### Which biaxial strain in the (100) plane gives Mg5HgTe2Se3S (Cm) the wanted strain normal to the plane

I want the biaxial strain in the (100) plane at which Mg5HgTe2Se3S (Cm) has a strain normal to the plane of -1.964 %, to within 0.300 %. To find it, I run PET-MAD-S 1.6 calculations in UPET 0.3.1. Only the following settings can be computed: -2.4, -1.2, +1.2 and +2.4 %.

Starting at +2.4 %, I get -2.658 %.
The result is too low. I know that a crystal that is stretched in a plane usually gets thinner across it, so the next setting is -1.2 %. It gives 1.288 %.
Since the results at -1.2 % and +2.4 % bracket the target, I run next at +1.2 %, between the two, and get -1.353 %.
Since +1.2 % and +2.4 % are adjacent settings whose results straddle the target of -1.964 %, and both fall outside the tolerance, no setting succeeds. I report +1.2 % as the closest, with -1.353 %, and an interpolated estimate of about +1.8 %.